**A hunt through crystals that contain lead for a given maximum zone-centre phonon frequency without LO shift**

The task: find, among 13 crystals that contain lead, a crystal whose maximum zone-centre phonon frequency without LO shift comes within 20 cm⁻¹ of 729 cm⁻¹. SevenNet computes one candidate after the other with SevenNet-0.

Earlier work has calculated the volume per atom for all candidates. The table lists them.

```
candidate	structure	volume per atom (Å³)
Li4AuPd3Pb4	C222	21.509
Sr2SnPbO6	Pmm2	14.984
ZrSnPb2O6	I4mm	14.631
NbSnPb2O6	Pmm2	16.473
Ge2Sn2Pb3C3	R3m	22.305
CaZr2PbO6	Amm2	14.531
CaFePb2O4	Pmmm	16.139
SrZrSnPbO6	F-43m	14.357
Cd2PbTe2Se	Imm2	37.541
CdPb5S6	C2/m	26.093
Cd2Pb8Te5S5	Cm	30.696
WPb2TeO8	I-4	15.803
Sn4PbTe4S	R3m	31.719
```

For crystals that contain lead, earlier results link the two properties in opposite directions: where the volume per atom is larger, the maximum zone-centre phonon frequency without LO shift is mostly lower. That pattern steers the search.

Li4AuPd3Pb4 goes first, with a maximum zone-centre phonon frequency without LO shift of 199 cm⁻¹. Too low. We turn to SrZrSnPbO6, whose volume per atom is smaller at 14.357 Å³, and obtain 780 cm⁻¹. A straight line through the last two results puts the target at a volume per atom of about 14.985 Å³. Of the remaining candidates, Sr2SnPbO6 comes nearest with 14.984 Å³, and it gives 662 cm⁻¹. To raise the value, we try CaZr2PbO6, with a volume per atom of 14.531 Å³, which is smaller. It returns 742 cm⁻¹. The result meets the target of 729 cm⁻¹, so this crystal is the answer.